Using the biaxial strain in the (0001) plane to bring the volume per atom of Si3Ge4Sn (R3m) to a chosen value

We used SevenNet with SevenNet-l3i5 to work out which biaxial strain in the (0001) plane gave Si3Ge4Sn (R3m) a volume per atom of 23.50 Å³, allowing 0.04 Å³ either way. Only the settings -2.25, -1.5, -0.75 and 0 % are admissible for the calculations.

We started at −0.75 % and got 23.37 Å³.

At this point the value was too low. We knew that stretching a crystal usually gives it more volume, so we moved to 0 %, which gave 23.58 Å³.

So the search ended without a setting that hit 23.50 Å³. The results for −0.75 % and 0 % sat on either side of it, and no setting lay between those two. Neither was within the tolerance. The nearer was 0 %, giving 23.58 Å³. By linear interpolation the target would have been reached at about −0.29 %.